Calculations with PBE, run in VASP 6.6.1, are made one candidate at a time to find which of 13 films that contain rhodium reaches a density of states near the Fermi level of 1.814 states/eV per atom, within 0.060 states/eV per atom. The table lists the mean nearest-neighbour distance of each candidate, taken from earlier calculations.

```json
[
  {"candidate": "RhSi(010)", "crystal structure": "–", "film": "9 Å, Rh at the surface", "mean nearest-neighbour distance (Å)": 2.39},
  {"candidate": "NiRhIr(0001)", "crystal structure": "–", "film": "13 Å, Rh at the surface", "mean nearest-neighbour distance (Å)": 2.57},
  {"candidate": "Rh3W(0001)", "crystal structure": "P6_3/mmc", "film": "4.4 Å", "mean nearest-neighbour distance (Å)": 2.52},
  {"candidate": "Al5Co2Rh3(100)", "crystal structure": "C2/m", "film": "6.0 Å", "mean nearest-neighbour distance (Å)": 2.48},
  {"candidate": "AlAgRhRu(110)", "crystal structure": "F-43m", "film": "4.4 Å", "mean nearest-neighbour distance (Å)": 2.59},
  {"candidate": "Co5Rh2(111)", "crystal structure": "–", "film": "14 Å, Rh at the surface", "mean nearest-neighbour distance (Å)": 2.49},
  {"candidate": "Pd2Rh(100)", "crystal structure": "C2/m", "film": "13.5 Å", "mean nearest-neighbour distance (Å)": 2.71},
  {"candidate": "CoRhAs(010)", "crystal structure": "Pnma", "film": "7.6 Å", "mean nearest-neighbour distance (Å)": 2.37},
  {"candidate": "Rh3IrSi4(010)", "crystal structure": "–", "film": "9 Å, Ir at the surface", "mean nearest-neighbour distance (Å)": 2.38},
  {"candidate": "RhRe(110)", "crystal structure": "P4/mmm", "film": "3.8 Å", "mean nearest-neighbour distance (Å)": 2.49},
  {"candidate": "CuRh(11-20)", "crystal structure": "WC type", "film": "5.3 Å", "mean nearest-neighbour distance (Å)": 2.55},
  {"candidate": "AlFeRh2(110)", "crystal structure": "–", "film": "8 Å, Fe at the surface", "mean nearest-neighbour distance (Å)": 2.55},
  {"candidate": "AlRh(110)", "crystal structure": "–", "film": "8 Å, Al at the surface", "mean nearest-neighbour distance (Å)": 2.56}
]
```

Within films that contain rhodium, those with a larger mean nearest-neighbour distance have mostly shown a higher density of states near the Fermi level in earlier results, and this guides the search.

The search begins with AlFeRh2(110). Its density of states near the Fermi level is 0.670 states/eV per atom. The value falls short of the target, so the next choice is Pd2Rh(100), whose mean nearest-neighbour distance is larger at 2.71 Å. Its result is 2.311 states/eV per atom. The result lies above the target. The next candidate therefore has a smaller mean nearest-neighbour distance: AlAgRhRu(110), at 2.59 Å, which gives 1.808 states/eV per atom. This is the crystal that was sought, and no further candidates need to be checked.